The task was to find, by calculation with PET-OMAD-S in UPET, the thickness of a film with (110) faces at which HfSi2 (Cmcm) has a mean nearest-neighbour distance of 2.5368 Å within 0.0030 Å. Keep in mind that we can run it at 3.6, 7.1, 10.7 and 14.3 Å, and at no other setting.

The first run was at 7.1 Å, with a result of 2.5246 Å. This is below the target, but a single run doesn't show which way to move. A second run at 3.6 Å gave 2.4829 Å. Since the last step took the result further from the target, the next run was at 14.3 Å, in the opposite direction. It gave 2.5347 Å. That meets the target within the tolerance, so there was no need to go further. In all, the search used three runs.